We seek, among 10 crystals of three elements, one with a band gap of 1.9 eV (tolerance 0.2 eV). Candidates are calculated one by one with HSEsol in VASP. All structures were first relaxed using PBEsol. The mean atomic mass, already known for each candidate, is listed below.

\begin{tabular}{lrr}
\hline
candidate & structure & mean atomic mass (u) \\
\hline
ScBiO3 & R3c & 60 \\
MgHgS2 & P4/mmm & 72 \\
ZrTiO4 & I-4m2 & 34 \\
GaInSb2 & Pm & 107 \\
NaAu2Sb & Heusler & 135 \\
MgZn3S4 & P3m1 & 44 \\
GaAgSe2 & Cm & 84 \\
AlInO3 & P6\_3/mmc & 38 \\
Ga3AsP2 & P3m1 & 58 \\
AlIn3P4 & P3m1 & 62 \\
\hline
\end{tabular}

Among crystals of three elements, a higher mean atomic mass has mostly gone with a smaller band gap in earlier results, and we use this to choose. The first candidate is ZrTiO4. Its band gap comes out at 3.7 eV. Since the value exceeds the target, we choose a higher mean atomic mass: AlIn3P4 (62 u), which gives 1.9 eV. We have found the crystal matching 1.9 eV, after two runs.